To find which of 10 gallium-doped crystals reached a substitution energy of -0.58 eV, within 0.08 eV, candidates were calculated singly with r2SCAN in the unnamed code.

Previous calculations supplied the starting point, namely the change in volume per atom of each candidate, listed here.

| candidate | crystal structure | defect | change in volume (%) |
|---|---|---|---|
| Zn4BeTe2Se3 | Imm2 | Ga-doped, cell of 30 atoms | 1.4 |
| In2CoAu2 | P3m1 | Ga-doped, cell of 30 atoms | 1.1 |
| Ti3In | P6_3/mmc | Ga-doped, cell of 24 atoms | -1.6 |
| ZrTi3Si8 | Amm2 | Ga-doped, cell of 36 atoms | 0.4 |
| ZrSiO4 | I4_1/a | Ga-doped, cell of 60 atoms | 1.0 |
| Ba5Si3 | P4/ncc | Ga-doped, cell of 32 atoms | 0.2 |
| WSiGe | Cm | Ga-doped, cell of 45 atoms | 0.0 |
| AlAgTe2 | I-42d | Ga-doped, cell of 32 atoms | 0.0 |
| Ge11Sn5 | Pmm2 | Ga-doped, cell of 32 atoms | -1.6 |
| MoSi2 | P6_222 | Ga-doped, cell of 27 atoms | 0.7 |

This rule held for gallium-doped crystals in earlier results: those with a larger change in volume per atom mostly had a higher substitution energy. It shaped the order of the search.

The calculation for Ga-doped Ba5Si3, the first candidate, gave 0.35 eV. Since the value was above the target, Ga-doped WSiGe was tried next, with a smaller change in volume per atom of 0.0 %. The result was -0.38 eV. With the result too high, the next pick was Ga-doped Ti3In, whose change in volume per atom was smaller at -1.6 %. It gave -0.54 eV. The match was close enough to -0.58 eV, and the search among the crystals ended with this one.